For Li2Te (antifluorite), we look for the pressure that gives a density of 3.858 g/cm³, to within 0.020 g/cm³. Each run is a PBEsol calculation in Quantum ESPRESSO 7.5. Only the settings 0, 1.5, 3 and 4.5 GPa are open to calculation, and no values in between can be tried.

The search opens with a run at 0 GPa, which gives 3.509 g/cm³. So far the value is too low. Physics gives a clear hint here: pressure raises the density. Following that hint, we move to 1.5 GPa and obtain 3.687 g/cm³. A linear estimate from the last two runs puts the target near 2.9 GPa. The nearest setting we can use is 3 GPa, and it gives 3.844 g/cm³. The search is finished, since this value is close enough to 3.858 g/cm³. It took three runs.